## Crystals of four elements: search by minimum direct gap

The task is to find, among 9 crystals of four elements, one with a minimum direct gap within 0.07 eV of 0.35 eV. Each candidate requires a separate PBEsol+D3 calculation in GPAW 26.7.0. Structures: relaxed with r2SCAN+D3(BJ) prior to these calculations.

Values of mean atomic mass, already known for all candidates, are as follows.

| candidate | structure | mean atomic mass (u) |
|---|---|---|
| GaIn5Te3Se3 | Cm | 105.29 |
| H2C11OF4 | P-1 | 12.56 |
| In4Te2SeS | Cm | 103.19 |
| ZnCdH4O4 | P2/m | 24.58 |
| SnH9C3I | P2_1/m | 20.77 |
| GaB5P3N3 | Amm2 | 21.56 |
| InB5P3N3 | Amm2 | 25.32 |
| Al2B4PN5 | P3m1 | 16.52 |
| AlB5P3N3 | Amm2 | 18.00 |

Earlier results for crystals of four elements show that those with a higher mean atomic mass mostly have a smaller minimum direct gap. This guides the choice of the next candidate. Run 1: H2C11OF4, 1.99 eV. Too high. Next: InB5P3N3, with a higher mean atomic mass (25.32 u). Result: 0.37 eV. This crystal is the one sought, and the search ends after two runs.